# Picking one of the crystals that contain tantalum to match a band gap

Target: band gap equal to 1.156 eV within 0.090 eV, among 11 crystals that contain tantalum. Method PBEsol, code SIESTA, one candidate per run. Geometries come from an earlier relaxation with PBE. Mean atomic mass is available for all candidates beforehand:

\begin{tabular}{lr}
\hline
candidate & mean atomic mass (u) \\
\hline
Na2TaNbO6 (P4/mmm) & 41.58 \\
LiTa2AgO6 (Cmmm) & 57.27 \\
TaC (WC type) & 96.48 \\
TaSbS5 (I4mm) & 66.14 \\
HfTaNb2N4 (P-6m2) & 75.16 \\
Li7TaO6 (R3) & 23.25 \\
YTaO4 (P-4m2) & 55.64 \\
Hf2TaNbC4 (P2/m) & 84.86 \\
Ta3N5 (Cmcm) & 76.61 \\
TaRuN (P4/nmm) & 98.68 \\
TaAlSn2O6 (P4/mmm) & 54.13 \\
\hline
\end{tabular}

The choice is guided by earlier results for crystals that contain tantalum, where a higher mean atomic mass mostly came with a smaller band gap. I started with TaC. Result: 0.000 eV. Since the value is too low, a lower mean atomic mass is needed. Ta3N5, with 76.61 u, gives 1.107 eV. That is close enough to 1.156 eV to be within the tolerance, so this crystal is the one sought.